We look for a mean nearest-neighbour distance of 3.02 Å, within 0.07 Å, among 14 crystals of two elements. Each candidate is calculated separately. The method is PET-MAD-S 1.6+D3(BJ), the program UPET 0.3.1. Each candidate's mean atomic mass is known in advance. It is listed below.

| candidate | structure | mean atomic mass (u) |
|---|---|---|
| Sr3P4 | Fdd2 | 55.25 |
| SnSe2 | Ibam | 92.22 |
| In2Se3 | Pnma | 93.31 |
| AuCl | I4_1/amd | 116.21 |
| SrTe | rock salt | 107.61 |
| Al2O3 | C2/m | 20.39 |
| Sb2Te3 | R-3m | 125.26 |
| ZnS | P6_222 | 48.72 |
| BaI2 | P-62m | 130.38 |
| Sb2S3 | R-3m | 67.94 |
| BaI2 | Pnma | 130.38 |
| Ba3Si4 | P4_2/mnm | 74.90 |
| CN | Pnnm | 13.01 |
| HgSe | P3_221 | 139.78 |

Among crystals of two elements, a higher mean atomic mass mostly goes with a larger mean nearest-neighbour distance. Earlier results show this. It guides our choice.

The first candidate is CN. Its mean nearest-neighbour distance comes out as 1.43 Å. This is too low. So we pick a crystal with a higher mean atomic mass: Sb2Te3, with 125.26 u. It gives 3.02 Å. With this crystal the search is complete.